The aim is to identify, among 10 crystals that contain gallium, a crystal whose band gap is 5.0 eV within 0.2 eV. Candidates are calculated sequentially with HSE06, using VASP. The crystal structures had been relaxed beforehand with r2SCAN.

The table below gives the known mean atomic mass of every candidate.

```
candidate          mean atomic mass (u)
GaIn3Sb4 (Pmm2)                  112.65
GaBP2 (P-4m2)                     35.62
MgScGaO4 (R3m)                    29.00
Al2Ga3InAs6 (Cm)                  68.96
Al3GaO6 (R3)                      24.67
GaAl3As4 (Pm)                     56.29
GaCuHg2S4 (Ama2)                  82.84
Ga2InSbAs2 (P3m1)                 87.64
Al2GaAs2P (Cm)                    50.75
Al5Ga3Sb7As (P1)                  79.46
```

Among crystals that contain gallium, a higher mean atomic mass has in earlier results mostly gone with a smaller band gap, and the choice is made accordingly.

1. GaBP2 is calculated first. Its band gap is 1.2 eV.
2. Since the value falls short of the target, the search moves to a lower mean atomic mass and takes Al3GaO6 (24.67 u). Its result is 6.8 eV.
3. The last two results, taken on a straight line, reach the target at a mean atomic mass of approximately 28.19 u. The candidate closest to this value is MgScGaO4 (29.00 u), for which the result is 5.0 eV.

The value is within the tolerance of the target, so this is the crystal that was looked for, and three runs were needed.